We look for the pressure that brings the maximum zone-centre phonon frequency without LO shift of HfSiC2 (R3m) to 802.11 cm⁻¹, to within 3.00 cm⁻¹, calculating with PBE in Quantum ESPRESSO. The settings available for the runs were 0, 3, 6 and 9 GPa, and no others.

Our first run is at 0 GPa, and it comes out at 765.63 cm⁻¹.

Our first run used the outermost setting there is, and the value it gave is too low. That leaves just one side to explore, so we move on to 6 GPa, which yields 800.35 cm⁻¹. The result is within the tolerance, so the search is complete after two runs in total.